To find the biaxial strain in the (110) plane at which In2Ge2O7 (Fd-3m) has a density of 6.732 g/cm³ (within 0.007 g/cm³), I did a series of PBE runs with the unnamed plane-wave code. Bear in mind that the only settings available for runs are -1, -0.5, 0, +0.5 and +1 %.

A first calculation at +1 % came out at 6.649 g/cm³. Because stretching a crystal usually lowers its density, a value that is too low tells you which side of the range to search. I therefore went to 0 % and got 6.720 g/cm³.

The change was in the right direction, only too small. The next run, further on at -0.5 %, gave 6.754 g/cm³. So the search ends without a match. The target, 6.732 g/cm³, falls between the results for the neighbouring settings -0.5 % and 0 %, and neither is within the tolerance. The closest result is 6.720 g/cm³, for 0 %. On a straight line between the two, the target would be met at about -0.18 %.

In case it's useful, here is the full set of runs, in the order they were done.

```
strain (%),density (g/cm³)
1,6.649
0,6.720
-0.5,6.754
```